Suppose a minimum direct gap of 1.288 eV is required, within 0.040 eV. Which of 13 crystals that contain zirconium provides it? We calculate candidates one at a time, using SIESTA 5.4.2 with LDA. The crystal structures used here had previously been relaxed with PBE+D3(BJ).

The candidates, with their known mean atomic mass, are:

```
candidate         mean atomic mass (u)
ZrHfSeS5 (Pm)                     63.6
ZrCl2 (R3m)                       54.0
ZrHfSeS3 (Cm)                     74.1
Zr3TiSe8 (Pmm2)                   79.4
ZrHf2S6 (R-3)                     71.2
Zr3HfSe6S2 (Pm)                   82.5
ZrSeS (P2_1/m)                    67.4
ZrPtS4 (P2/m)                     69.1
ZrHf4S10 (C2/m)                   75.1
ZrHfSeS3 (P3m1)                   74.1
ZrSeS (P3m1)                      67.4
ZrGe2SnO8 (Pmm2)                  40.3
ZrS2 (CdI2 type)                  51.8
```

Earlier results for crystals that contain zirconium show that those with a higher mean atomic mass mostly have a smaller minimum direct gap. This guides the choice of the next candidate. The first candidate is ZrHfSeS5, whose minimum direct gap comes out as 0.860 eV. To bring the value up, the next candidate has a lower mean atomic mass: ZrS2 (51.8 u). It returns 1.261 eV. Since this crystal meets the target, the search is complete after two runs.